Using GPAW 26.7.0 with PBEsol, several runs were made to find the strain along [010] under uniaxial stress at which LaCuS2 (P2_1/c) has a minimum direct gap of 1.26 eV, allowing a difference of 0.01 eV. It should be kept in mind that runs are possible only at -2, -1, 0, +1 and +2 %.

The value at 0 %, the first setting tried, is 1.19 eV.

The result lies below the target, but with only one run it is not clear which way to move. A second run at +1 % gives 1.16 eV.

The last two results suggest, using a straight line, that the target lies at about −2.3 %. The run at −2 %, the nearest available setting, gives 1.26 eV.

This is within the tolerance of the target, so the search ends here.